At which biaxial strain in the (001) plane does the density of MgSiN2 (Pna2_1) come to 3.061 g/cm³, within 0.007 g/cm³? We answer this with PBE calculations in VASP. We can only run the calculation at -0.8, 0, +0.8 and +1.6 %.

At 0 %, the first run gives 3.081 g/cm³. The value so far is too high. Since stretching a crystal usually lowers its density, the next setting to try is +1.6 %, which gave 3.012 g/cm³. A linear estimate based on the last two runs gives about +0.46 %. The closest available choice is +0.8 %, which yields 3.046 g/cm³. The target of 3.061 g/cm³ lies between the results for 0 % and +0.8 %, which are neighbouring settings, but neither is within the tolerance. The closer one is +0.8 %, with 3.046 g/cm³. A straight line between the two results reaches the target at about +0.46 %.